### Matching a required band gap within a set of crystals of three elements

Among 11 crystals of three elements, one with a band gap of 1.8 eV (within 0.1 eV) is sought. Candidates are calculated one after the other with MS2 in GPAW 26.7.0. Geometries were taken from a previous relaxation with PBE.

The known values of mean atomic mass for all candidates are given in the following table.

\begin{tabular}{lrr}
\hline
candidate & structure & mean atomic mass (u) \\
\hline
LaCo2Ge2 & I4/mmm & 80 \\
MgZnO2 & Pmc2\_1 & 30 \\
AlGa2As3 & R3 & 65 \\
SnSiO4 & C2 & 35 \\
TiSiN2 & R-3m & 26 \\
BaRh2B2 & I4/mmm & 73 \\
BaCd2As2 & P-3m1 & 102 \\
LiGaO2 & Pna2\_1 & 27 \\
Al8As7P & Pm & 48 \\
TaSnS8 & P422 & 56 \\
Al3As2P & P3m1 & 44 \\
\hline
\end{tabular}

For crystals of three elements, earlier results show that a higher mean atomic mass mostly goes with a smaller band gap. This was used to guide the choice.

The search begins with LaCo2Ge2. Its band gap comes out as 0.0 eV. To bring the result up, Al8As7P was tried, having a lower mean atomic mass of 48 u. It gives 1.8 eV. The search therefore stops here, since this is the crystal that was sought.